**A target density among crystals of space group P4_2/mnm that contain oxygen**

Calculations with MACE-MPA-0, run in MACE, are used here to find which of 10 crystals of space group P4_2/mnm that contain oxygen has a density of 8.4 g/cm³, within a tolerance of 0.1 g/cm³, testing one candidate at a time.

The mean atomic mass of every candidate is already known and is listed in the table below.

```
candidate,mean atomic mass (u)
SbO2,51.3
ZrO2,41.1
Ta2NiO6,57.4
MgSb2O6,40.4
K2Zn6O7,38.8
Ta2CuO6,57.9
BeO,12.5
BiO2,80.3
Ni2TeO6,37.9
Ta2FeO6,57.1
```

For crystals of space group P4_2/mnm that contain oxygen, earlier results suggest a useful rule: where the mean atomic mass is higher, the density is mostly higher too. This helps decide which candidate to try.

Starting with BeO, we find a density of 2.9 g/cm³.

Since the value falls short, the search moves to Ta2CuO6, whose mean atomic mass of 57.9 u is higher. It gives 8.2 g/cm³.

The last result lies below the target, which calls for a higher mean atomic mass. The candidate BiO2, at 80.3 u, yields 8.4 g/cm³.

This result is within the tolerance, and so this crystal is the answer to the search.